Here the question is at which biaxial strain in the (100) plane the in-plane stress of SnSiO4 (P2_1) comes to −0.458 GPa (within 0.090 GPa). Calculations with PBE in VASP provide the answer. Runs are available at -2, -1, +1 and +2 % and at no other settings.

Beginning at −2 %, we find −0.886 GPa. The value so far is too low. Since more stretching needs more tensile stress, the next run moved to +1 %, which gave 0.456 GPa.

The linear estimate based on the last two runs is about −1.0 %. Running at −1 %, the nearest setting on offer, gives −0.461 GPa. At −1 % we obtain −0.461 GPa, close enough to −0.458 GPa, and the search ends after three runs.